**Search for the biaxial strain in the (100) plane at which BaSrTi2O6 (P4/mmm) reaches a given volume per atom**

Goal: a volume per atom of 12.10 Å³ for BaSrTi2O6 (P4/mmm), within 0.02 Å³, by varying the biaxial strain in the (100) plane. All runs use PBEsol in VASP. The available settings are -0.75, 0, +0.75 and +1.5 %. Runs at other settings are not possible.

Run 1 at 0 %: 12.24 Å³. It is known that stretching a crystal usually gives it more volume. As the value so far is too high, -0.75 % is chosen next and yields 12.11 Å³. This is within the tolerance, so the search ends.